Which pressure gives InCd2Ag4Pd (R-3m) a density of 10.17 g/cm³, within 0.03 g/cm³? We address this with PET-OMat-S calculations in UPET 0.3.1. Calculations are available only at 0, 1.5, 3, 4.5 and 6 GPa.

The first run, at 0 GPa, gives 9.62 g/cm³. The current result is too low. It is known that pressure raises the density. This points to 1.5 GPa, which yields 9.80 g/cm³. A linear estimate places the target near 4.6 GPa. The closest available setting is 4.5 GPa. The run gives 10.11 g/cm³. We are moving in the right direction. The step was too small, so we try 6 GPa. The result is 10.25 g/cm³. Settings 4.5 GPa and 6 GPa are adjacent, and their results enclose the target of 10.17 g/cm³. Neither is within the tolerance. The search therefore ends without a match. The nearest result is 10.11 g/cm³, obtained with 4.5 GPa. Interpolation suggests about 5.1 GPa.

A complete list of runs, in order of execution, follows.

```
pressure (GPa)	density (g/cm³)
0	9.62
1.5	9.80
4.5	10.11
6	10.25
```